Using SevenNet-l3i5 in SevenNet 0.13.0, we look for the biaxial strain in the (110) plane at which the volume per atom of ZrCo2Si2 (I4/mmm) comes to 13.310 Å³, with a tolerance of 0.020 Å³. The calculations are possible at -3, -2, -1 and 0 % and at no other setting.

We begin with a run at 0 %, which gives 13.577 Å³.
The current value is too high, and stretching a crystal usually gives it more volume. The next setting is therefore -1 %. It returns 13.436 Å³.
A straight line through the last two runs reaches the target at about -1.9 %. The nearest available setting is -2 %, which gives 13.306 Å³.
This lies within the tolerance of the target, so the search ends after three runs.

Here are all the runs described above, listed from first to last:

| strain (%) | volume per atom (Å³) |
|---|---|
| 0 | 13.577 |
| -1 | 13.436 |
| -2 | 13.306 |